Question: which of 11 films that contain oxygen has an electron affinity of 1.471 eV, within 0.100 eV? The electron affinity is calculated with TASK in VASP, one candidate at a time. Before these calculations, each structure was relaxed with HSE06. Known band gaps of the candidates, from earlier calculations:

| candidate | crystal structure | film | band gap (eV) |
|---|---|---|---|
| SrGeTeO6(11-20) | P312 | 10.2 Å | 3.20 |
| MoO2(311) | fluorite | 8.9 Å | 0.79 |
| In2O3(11-20) | R-3c | 11.0 Å | 1.87 |
| GaSiO3(11-20) | P-31m | 7.0 Å | 4.88 |
| GaHO2(010) | Pnma | 7.4 Å | 4.40 |
| ScTaO4(110) | P2/c | 11.0 Å | 4.45 |
| Sr2SnO4(110) | Cmce | 13.0 Å | 4.06 |
| HfO2(101) | P4_2/nmc | 14.6 Å | 5.56 |
| MgGeO3(10-11) | R-3 | 16.4 Å | 4.52 |
| TaNO(100) | P2_1/c | 14.7 Å | 2.47 |
| MgNiO3(0001) | R-3 | 13.5 Å | 1.22 |

Earlier results for films that contain oxygen show that those with a larger band gap mostly have a smaller electron affinity. This guides the choice.

Starting with HfO2(101), the calculation gives 1.334 eV. The value falls short of the target, so the choice moves to a smaller band gap. MgGeO3(10-11) (4.52 eV) gives 1.528 eV. That is the crystal we were looking for, found after two runs.